The question was which of 11 crystals that contain tin has an effective hole mass of 0.131 mₑ, to within 0.030 mₑ. I calculated the effective hole mass for one candidate at a time with LAK in VASP 6.6.1. These calculations start from structures relaxed earlier with rev-vdW-DF2. Earlier calculations already give us the minimum direct gap for every candidate, listed here:

| candidate | structure | minimum direct gap (eV) |
|---|---|---|
| GeSn2Se3S3 | P3m1 | 0.948 |
| CdSn3O4 | P4mm | 1.409 |
| ZnSn3O4 | P4mm | 1.978 |
| SnBiSbTe4 | R3m | 0.422 |
| Ge3SnS4 | Pm | 1.609 |
| Ge3SnSe4 | Pm | 1.204 |
| HfSn2Se3S3 | P3m1 | 1.691 |
| SnSe | Cmcm | 0.812 |
| ZrSn2Se6 | C2/m | 0.913 |
| SnPbO2 | P4/nmm | 1.997 |
| Sn4TeSe2S | Pm | 0.991 |

Within crystals that contain tin, earlier results point to a larger effective hole mass for those with a larger minimum direct gap in most cases, so I used that as a guide.

1. First up was Ge3SnSe4, at 0.352 mₑ.
2. Being above the target, this pointed towards a smaller minimum direct gap, so I took GeSn2Se3S3 next, with a minimum direct gap of 0.948 eV, and got 0.539 mₑ.
3. With GeSn2Se3S3 the search went backwards, despite the rule of thumb, so the minimum direct gap evidently isn't everything. With the result too high, I turned to SnBiSbTe4, which has a smaller minimum direct gap (0.422 eV), and obtained 0.056 mₑ.
4. That is too low, so the next candidate had a larger minimum direct gap: SnSe, at 0.812 eV. It gave 0.121 mₑ.

This crystal fits the target, so no further candidates needed checking.